A formation energy of -0.40 eV/atom, within 0.03 eV/atom, is sought among 9 crystals of space group I4/mmm. The formation energy of each candidate is obtained separately from a PW91 calculation in VASP.

Values of the mean nearest-neighbour distance from earlier calculations are available for all candidates and are shown below.

```
candidate  mean nearest-neighbour distance (Å)
Ga3W                                     2.717
WMo2                                     2.749
CoNi2Si6                                 2.329
NbGa3                                    2.705
ZrAl8Co4                                 2.528
CoNi2Ge6                                 2.473
CoNi2Sn6                                 2.706
Si2Sn                                    2.669
Hf3Ti2N5                                 2.194
```

The choice is guided by earlier results for crystals of space group I4/mmm, in which the mean nearest-neighbour distance and the formation energy mostly rise together.

First to be calculated is WMo2, which comes out at -0.01 eV/atom.

As the result is too high, the search moves to a smaller mean nearest-neighbour distance and takes Si2Sn (2.669 Å), which comes out at 0.42 eV/atom.

Contrary to the rule of thumb, Si2Sn took the result further from the target, which shows that the mean nearest-neighbour distance does not decide the matter alone. The search goes on. As the result is too high, the search moves to a smaller mean nearest-neighbour distance and takes CoNi2Ge6 (2.473 Å), which comes out at -0.17 eV/atom.

To bring the result down, a crystal with a smaller mean nearest-neighbour distance is needed, and CoNi2Si6, with a mean nearest-neighbour distance of 2.329 Å, gives -0.40 eV/atom.

This result lies within the tolerance, and the crystal is the one sought.